The task is to find, among 14 crystals of three elements, one whose transverse speed of sound is 1.733 km/s, within 0.060 km/s. Candidates are calculated one after another with rVV10 in the unnamed plane-wave code.

For each candidate, the volume per atom from earlier calculations is listed here.

| candidate | volume per atom (Å³) |
|---|---|
| Na2ReCl6 (R-3) | 24.22 |
| YInP2 (P4/mmm) | 23.00 |
| Ge4SeS3 (R3m) | 22.70 |
| Sb4TeSe5 (Cm) | 29.25 |
| ZnPbS2 (P6_3mc) | 24.83 |
| Y2InCu (P4/mmm) | 24.47 |
| Ge2SeS (Pm) | 23.41 |
| NiSbS3 (C2/m) | 20.23 |
| Co3IrSi4 (R3) | 11.78 |
| ZnWO4 (P2/c) | 11.40 |
| Ga4BiSb3 (I4mm) | 27.36 |
| PdSeS (P2_1/c) | 21.29 |
| Ge7SnTe4 (Cm) | 30.21 |
| Zn5HgS6 (P1) | 19.47 |

Earlier results for crystals of three elements show that those with a larger volume per atom mostly have a lower transverse speed of sound. We use this to guide the choice.

We start with Ge2SeS. Its transverse speed of sound comes out as 2.210 km/s. The value is above the target. A larger volume per atom is therefore sought, and Ga4BiSb3 (27.36 Å³) is calculated next, giving 1.155 km/s. From the last two results, a linear estimate places the target at a volume per atom of about 25.20 Å³. Among the candidates left, ZnPbS2 with 24.83 Å³ is nearest. It gives 1.693 km/s. That matches the target within the tolerance. This crystal is the one we were looking for.